Candidates: 12 crystals that contain cobalt. Wanted: a density of 8.1 g/cm³, allowing 0.3 g/cm³. Each is calculated in turn with PBE in the unnamed plane-wave code. Before starting, the mean atomic mass of each crystal is available, as follows.

| candidate | structure | mean atomic mass (u) |
|---|---|---|
| Fe2Co3 | P6_3/mmc | 57.7 |
| CoO | CsCl type | 37.5 |
| TiCo3 | P4/mmm | 56.2 |
| Fe3Co2 | P6_3/mmc | 57.1 |
| CoRu2 | P6_3/mmc | 87.0 |
| CoCl3 | ReO3 type | 41.3 |
| CoRu3 | P-6m2 | 90.5 |
| Al3Co2Ni | P4/mmm | 42.9 |
| CoSi3 | Cu3Au type | 35.8 |
| Al4Co3Ru | Im-3m | 48.2 |
| Co5Ru | P-62m | 66.0 |
| Co2Si | P6_422 | 48.7 |

For crystals that contain cobalt, a higher mean atomic mass has mostly gone with a higher density in earlier results. This guides the choice here. Run 1: Co5Ru, with a density of 9.7 g/cm³. That is above the target. Moved to a lower mean atomic mass with TiCo3, at 56.2 u. Result: 7.7 g/cm³. From a linear estimate the target should lie at a mean atomic mass of about 58.2 u. The nearest candidate still untried is Fe2Co3, at 57.7 u, which gives 8.9 g/cm³. The value is too high, so the next pick has a lower mean atomic mass. Fe3Co2, with 57.1 u, gives 8.2 g/cm³. This crystal meets the target of 8.1 g/cm³. Search ended after four runs.